### Choosing the biaxial strain in the (10-10) plane that gives ScVC2 (R-3m) a wanted volume per atom

At which biaxial strain in the (10-10) plane does the volume per atom of ScVC2 (R-3m) come to 10.31 Å³, within 0.03 Å³? This is answered with calculations in Quantum ESPRESSO, using PBE. Runs can be carried out at -2.4, -1.2, 0, +1.2 and +2.4 % and at no other settings.

The first run is at 0 %. It gives 10.48 Å³. The last value was too high. It is known that stretching a crystal usually gives it more volume. We therefore try −2.4 %. With this setting the result is 10.13 Å³. The last two runs define a straight line. That line meets the target at about −1.2 %. The next run is at the nearest available setting, −1.2 %, and gives 10.30 Å³. The result lies within the tolerance. The search took three runs in total.